Among 10 crystals that contain molybdenum, the search is for one with a volume per atom of 14.1 Å³ within 0.3 Å³, using BEEF-vdW calculations in VASP, one candidate at a time. Already known for all candidates, the mean atomic mass is listed below.

```
candidate           mean atomic mass (u)
Ti2Pd3MoGe3 (Amm2)                    81
Cu2Mo (P6/mmm)                        74
WMo2Te4Se2 (P3m1)                    116
MoSiC2 (P6_3mc)                       37
Ni4WMo3Se16 (C2)                      82
HfMo2C3 (P-3m1)                       68
VMoSiGe3 (Cm)                         65
NbMoSi (P-62m)                        72
TaMoSi (P-62m)                       102
MoP2 (C2/m)                           53
```

For crystals that contain molybdenum, earlier results point to a link: a higher mean atomic mass usually comes with a larger volume per atom. The search uses this as a guide.

For WMo2Te4Se2, the first candidate, the volume per atom comes out as 26.0 Å³. With the result too high, MoP2 is chosen for its lower mean atomic mass of 53 u. It yields 14.7 Å³. This is too high, so a crystal with a lower mean atomic mass is next: MoSiC2, with 37 u. It gives 11.7 Å³. Here the screening comes to an end with no hit. The rule behind the search, together with the results so far, calls for a mean atomic mass between 37 u and 53 u, and the list of untried candidates holds none in that range. With 14.7 Å³, the value for MoP2 was the closest.